For Si3GeSn2C4 (R3m), the pressure was sought at which the mean nearest-neighbour distance equalled 2.0070 Å to within 0.0010 Å. The runs used optB88-vdW in CP2K 2026.2. Only the settings 0, 1.5, 3, 4.5 and 6 GPa were available for the runs.

The search began at 0 GPa, which gave 2.0337 Å. The current value was too high, and pressure usually brings the atoms closer together. Accordingly, 3 GPa was chosen as the next setting. Its run gave 2.0201 Å. From the last two runs, a linear estimate placed the target near 5.9 GPa. The nearest available setting, 6 GPa, gave 2.0076 Å. This was within the tolerance of the target, and the search ended after three runs.